Among 13 crystals of four elements, one with a mean nearest-neighbour distance of 3.12 Å, within 0.02 Å, is to be found. Candidates are calculated one at a time with MACE-MPA-0 in MACE.

Known in advance for all candidates is the mean atomic mass, given in the following table.

| candidate | structure | mean atomic mass (u) |
|---|---|---|
| HfNbAlC | P-3m1 | 77.6 |
| Si2Ge3Pb2C | Pmm2 | 87.6 |
| La2TiCoO6 | Fm-3m | 48.1 |
| HfVCN | R3m | 63.9 |
| Rb2Li2Br2O | I4/mmm | 51.5 |
| CeFeCoGe2 | I-4m2 | 80.0 |
| TlBiTeSe | C2/m | 155.0 |
| Al3NiPtRu | P4mm | 72.6 |
| NbWSiC | R3m | 79.2 |
| BaGaGeH | P3m1 | 70.2 |
| BaSrHf2O6 | Pmm2 | 67.8 |
| Li4SiGeS6 | Cm | 26.7 |
| Sr2LaNbO6 | P4/mmm | 50.3 |

Earlier results for crystals of four elements show that those with a higher mean atomic mass mostly have a larger mean nearest-neighbour distance. This was used to guide the choice. A first calculation, for HfNbAlC, gives 2.39 Å. To bring the result up, TlBiTeSe is calculated next, with a higher mean atomic mass of 155.0 u. It gives 3.12 Å. The crystal sought has been found.